The aim is to find which of 11 crystals of space group P3m1 has a mean nearest-neighbour distance of 2.74 Å, to within 0.01 Å. The mean nearest-neighbour distance is calculated with PET-OMAD-S in UPET 0.3.1, one candidate at a time.

Known values of mean atomic mass for the candidates are as follows.

| candidate | mean atomic mass (u) |
|---|---|
| In4B2Sb3P3 | 78.3 |
| AlGaInAs3 | 72.7 |
| MgZnCdTe3 | 97.5 |
| Y3Sc2InSb6 | 100.2 |
| SiGe4Sn | 72.9 |
| AlGaIn2Sb4 | 101.7 |
| Cd3Hg3SeS5 | 98.2 |
| ZnCd4HgTe4Se2 | 115.3 |
| In8Sb4As3P | 103.8 |
| InCuAu2Bi | 156.3 |
| Si3Ge9Sn4 | 75.8 |

Earlier results for crystals of space group P3m1 show that those with a higher mean atomic mass mostly have a larger mean nearest-neighbour distance. This trend, which holds for crystals of space group P3m1, guides the choice of candidates.

Beginning with MgZnCdTe3, the result is 2.71 Å. The result is below the target, which points to a crystal with a higher mean atomic mass. AlGaIn2Sb4, whose mean atomic mass is 101.7 u, gives 2.70 Å. The result for AlGaIn2Sb4 moved away from the target, against the rule of thumb, so mean atomic mass is not all that counts. The search continues. Since the result falls short of the target, In8Sb4As3P is chosen next for its higher mean atomic mass of 103.8 u. Its value is 2.66 Å. With In8Sb4As3P the result moves the wrong way, so the mean atomic mass is only a rough guide. The search continues from here. Since the result falls short of the target, ZnCd4HgTe4Se2 is chosen next for its higher mean atomic mass of 115.3 u. Its value is 2.69 Å. The value is too low. A crystal with a higher mean atomic mass is taken next, InCuAu2Bi (156.3 u), and gives 2.74 Å. This is the crystal sought, as its value is close enough to 2.74 Å.